Search among 12 bromine-doped crystals that contain sulfur for one with a change in volume per atom of 2.4 %, with a tolerance of 0.1 %. The change in volume per atom of each candidate is calculated in turn, with SevenNet-l3i5+D3(BJ) in SevenNet. Previous calculations give these distances to the site's neighbours for the candidates.

```
candidate    crystal structure                                                                 defect  mean distance to neighbours (Å)
Zr2Hf3Se7S3               P3m1                                             Br-doped, cell of 45 atoms                            2.817
W2Se3S                    P3m1                                             Br-doped, cell of 24 atoms                            2.583
MoS2                  P6_3/mmc  Br-doped, +0.75% biaxial strain in the (0001) plane, cell of 24 atoms                            2.572
CuInS2                   P-4m2                                             Br-doped, cell of 32 atoms                            2.785
Sb2Te2S                    R3m                                             Br-doped, cell of 35 atoms                            3.073
SnSeS                     P3m1                                             Br-doped, cell of 27 atoms                            2.903
Sn2SeS3                   R-3m                                             Br-doped, cell of 24 atoms                            2.890
AlPS4                     P222                                             Br-doped, cell of 24 atoms                            2.693
Ga3InS4                   P3m1                                             Br-doped, cell of 32 atoms                            2.764
WSeS                     P-6m2                                             Br-doped, cell of 48 atoms                            2.583
WMo3Se4S4                  R3m                                             Br-doped, cell of 24 atoms                            2.563
GaIn3Se2S2                P3m1                                             Br-doped, cell of 32 atoms                            2.825
```

Earlier results for bromine-doped crystals that contain sulfur show that those with a larger distance to the site's neighbours mostly have a larger change in volume per atom. This guides the choice among the candidates.

A first calculation on Br-doped WMo3Se4S4 returns 1.2 %. Since this falls short, a candidate with a larger distance to the site's neighbours is chosen: Br-doped CuInS2 (2.785 Å), which returns 2.0 %. A linear estimate from the last two results places the target near a distance to the site's neighbours of 2.896 Å. The closest remaining candidate is Br-doped Sn2SeS3 (2.890 Å), which gives 1.6 %. Moving on, since the result for Br-doped Sn2SeS3 went away from the target and does not fit the tendency. The distance to the site's neighbours does not settle everything. With the value too low, Br-doped Sb2Te2S comes next for its larger distance to the site's neighbours of 3.073 Å, and it gives 2.4 %. This is the crystal we were looking for, so the search stops here.